Identifying which of the crystals of three elements meets a set Fermi velocity

Calculations with LDA in ABINIT were run on one candidate at a time to find which of 9 crystals of three elements had a Fermi velocity of 8.11 ×10⁵ m/s, within 0.20 ×10⁵ m/s.

Earlier calculations had already given volume per atom for every candidate. These values are listed below.

```
candidate     structure  volume per atom (Å³)
LiNi2Si         Heusler                  9.92
YInCu2          Heusler                 16.83
InIrP      half-Heusler                 17.94
TiNbMo2         Heusler                 15.44
LiIn2Pt         Heusler                 16.72
ZrMoN2            P-6m2                 10.52
HfInAu2         Heusler                 18.11
MgAgBi     half-Heusler                 23.55
ZrTiN2            P-6m2                 10.34
```

In earlier results for crystals of three elements, a higher Fermi velocity was mostly found where the volume per atom was larger. This trend guided the search.

Starting with YInCu2, the result was 6.87 ×10⁵ m/s. The value was too low. The search moved to a larger volume per atom with HfInAu2 (18.11 Å³), which gave 8.04 ×10⁵ m/s. This crystal was accepted as the one sought, which ended the search.